Screening of crystals that contain tin for a target mean nearest-neighbour distance

Calculations with MACE-MPA-0 in MACE are performed on one candidate at a time to find which of 14 crystals that contain tin has a mean nearest-neighbour distance of 1.96 Å, within 0.05 Å.

Known values of the mean atomic mass for the candidates are collected in the following table.

| candidate | mean atomic mass (u) |
|---|---|
| WSnO5 (Pmm2) | 54.65 |
| HfTiSn2O8 (I-42m) | 49.31 |
| SnPb3Se4 (P4/mmm) | 132.02 |
| Cs4SnPb3Br12 (Im-3m) | 111.54 |
| Pd3Sn4 (C2/m) | 113.44 |
| Ge2Sn5C3 (R3m) | 77.48 |
| Cu3Ag3Sn2 (Pmm2) | 93.96 |
| HfGe2SnO8 (I-4) | 47.54 |
| Ti3Co3Si2Sn (P-62m) | 55.03 |
| Ba6SiSnO10 (I-42m) | 62.82 |
| In3AuSn (Cm) | 132.03 |
| Sn4TeO7 (Pmm2) | 59.54 |
| Zn4SiSnO8 (I-4) | 38.31 |
| Sr2HfSnO6 (P4/mmm) | 56.84 |

The choice of candidates was guided by earlier results for crystals that contain tin, according to which those with a higher mean atomic mass mostly show a larger mean nearest-neighbour distance.

Calculation of In3AuSn as the first candidate yields 3.08 Å.

The value is too high, and Sr2HfSnO6, having a lower mean atomic mass of 56.84 u, is therefore examined. It gives 2.22 Å.

The result lies above the target. Accordingly, HfGe2SnO8, whose mean atomic mass of 47.54 u is lower, is calculated next and gives 1.85 Å.

A linear estimate from the two most recent results suggests a mean atomic mass of roughly 50.30 u. The closest candidate left is HfTiSn2O8, at 49.31 u, which yields 1.98 Å.

The target of 1.96 Å is reached within the tolerance, and the search was completed after four runs with this crystal.